Which share of Se replaced by S gives Ga2CuPSe2 (I-4m2) the band gap we want?

I want the band gap of Ga2CuPSe2 (I-4m2) to come to 1.301 eV, within 0.010 eV, and I search for the share of Se replaced by S that achieves this with HSE06 calculations in the unnamed plane-wave code. I can only run the calculations at 0, 25, 50, 75 and 100 %, so the answer must be picked from these settings.

At 75 %, the first result is 1.483 eV. I am above the target and do not yet know in which direction to go. At 100 % I get 1.591 eV. By a straight line through the two most recent points, the target lies at about 33 %. At 25 %, the closest setting I can use, I get 1.333 eV. The direction is right but the step was not large enough. I continue to 0 % and obtain 1.281 eV. I have to stop without a setting that fits. 0 % and 25 % sit next to each other and bracket 1.301 eV, but each result is outside the tolerance. Of the two, 0 % comes closest at 1.281 eV. On a straight line between them, the target would be met at about 10 %.